The transverse strain of Cu2O (Pn-3m) depends on the strain along [111] under uniaxial stress, and the task is to find the setting at which it equals 1.480 % within 0.200 %. All calculations use PET-OMat-S in UPET 0.3.1. The calculations are possible at the settings -3, -1.5, +1.5 and +3 % and at no others.

At -1.5 %, the first run gives a value of 0.751 %.
So far the value is too low. Since a crystal that is stretched in one direction usually shrinks across it, the next setting should lie on the side that corrects this, and -3 % was chosen. It gave 1.463 %.
This is within the tolerance, and the search ends here after two runs.